The aim of this series is to determine at which biaxial strain in the (001) plane the density of Se (Pm-3m) reaches 5.520 g/cm³, within 0.010 g/cm³. Calculations with PBE in ABINIT are used to answer this. The runs are restricted to 0, +1.2, +2.4 and +3.6 %, and no other settings are available.

The initial run was made at 0 % and produced 5.790 g/cm³. The value obtained so far is too high. Since stretching a crystal usually lowers its density, the next run was made at +2.4 %, which gives 5.593 g/cm³.

A straight line through the last two runs reaches the target at about +3.3 %. The nearest available setting is +3.6 %, which gave 5.517 g/cm³. The tolerance is met, and the search is accordingly closed.